The target is a band gap of 1.69 eV ± 0.02 eV for SiC (R3m). The required strain along [1-100] under uniaxial stress is found from PBEsol runs in Quantum ESPRESSO. Calculations are available only at -2.4, -1.6, -0.8 and 0 %.

At 0 %, the result is 1.91 eV. The first run, at an extreme setting, gave a value too high, so only settings on one side remain. −0.8 % is next and gives 1.80 eV. The linear estimate is about −1.60 %. Its nearest available setting, −1.6 %, returns 1.68 eV. With this result within tolerance, the search for 1.69 eV ends.